### Search over strain along [100] under uniaxial stress for a target maximum zone-centre phonon frequency without LO shift in LaSc2S4I (P4/mmm)

For LaSc2S4I (P4/mmm), the goal is a maximum zone-centre phonon frequency without LO shift of 333 cm⁻¹ within 1 cm⁻¹, and the strain along [100] under uniaxial stress that gives it is sought through PBEsol calculations in VASP. Runs are possible at -3, -2, -1 and 0 % only, so the answer has to be one of these settings.

At 0 %, the first run yields 315 cm⁻¹. A value below the target came from the very first run, which used an extreme setting. Only the settings on the opposite side are left, and -2 % is tried next, giving 333 cm⁻¹. This is within the tolerance, and the search ends after two runs.